Which of 14 crystals that contain hydrogen has a transverse speed of sound of 2.7 km/s, within 0.1 km/s? The transverse speed of sound is calculated with PBE in GPAW 26.7.0, one candidate at a time. The following table shows the mean nearest-neighbour distance of each candidate. These values come from earlier calculations.

| candidate | structure | mean nearest-neighbour distance (Å) |
|---|---|---|
| BaScGeH | P-6m2 | 2.5528 |
| KNa3H4 | Pm-3m | 2.5470 |
| RbKH2 | R-3m | 2.9030 |
| SrAgHSe | P4/nmm | 2.6535 |
| CsRb3H2Br2 | I4/mmm | 3.3767 |
| K3NaH4 | Pm-3m | 2.7500 |
| K2HCl | R-3m | 2.9813 |
| NbH2 | fluorite | 1.9701 |
| CaMgH4 | P2_1/m | 2.0162 |
| CrH2 | fluorite | 1.7787 |
| LiScCoH5 | P4/nmm | 1.7234 |
| KH | rock salt | 2.8445 |
| LuTi3H8 | Pm-3m | 1.9559 |
| KNaH2 | P4/mmm | 2.6513 |

For crystals that contain hydrogen, the mean nearest-neighbour distance and the transverse speed of sound tend to move in opposite directions. Earlier results show that a larger mean nearest-neighbour distance mostly means a lower transverse speed of sound. The search follows that hint.

The first calculation is for K3NaH4. It yields 2.9 km/s. The result is too high. The next pick is RbKH2, with a larger mean nearest-neighbour distance of 2.9030 Å. It returns 2.1 km/s. A linear estimate from the last two results points to a mean nearest-neighbour distance near 2.7883 Å. The closest remaining candidate is KH, with 2.8445 Å. Its result is 2.7 km/s. This crystal is the one the search was looking for.